The band gap of BaSrO2 (P4/mmm) as a function of the pressure

Calculations with CP2K, using PBE, are employed to determine the pressure at which the band gap of BaSrO2 (P4/mmm) equals 2.108 eV to within 0.020 eV. Calculations are, however, available only at 0, 3, 6 and 12 GPa, so the answer must be drawn from these settings alone.

The first run, at 0 GPa, gives 2.346 eV.

3 GPa is taken next, because the first run, made at the outermost setting, returned a value that was too high and so left only one direction open. The value at 3 GPa is 2.226 eV.

Drawing a straight line through the two most recent results, one expects the target at roughly 5.9 GPa. At 6 GPa, the nearest available setting, the value is 2.107 eV.

With 2.107 eV at 6 GPa, the target of 2.108 eV is met, after three runs.